At what pressure does the density of Ge6TeSe5 (C2/m) come to 5.76 g/cm³, within a tolerance of 0.01 g/cm³? Calculations with PET-OMat-S in UPET are used to find out. For this question the available runs cover 0, 0.5, 1 and 2 GPa only.

Starting at 0 GPa, the calculation gives 5.49 g/cm³. Given that pressure raises the density, a result that is too low calls for a move toward 1 GPa. The run there gives 5.64 g/cm³. A linear estimate from the last two results puts the target near 1.80 GPa, so the next run is at 2 GPa, the closest setting available, and gives 5.76 g/cm³. The result lies within the allowed deviation from the target, so the search ends after three runs.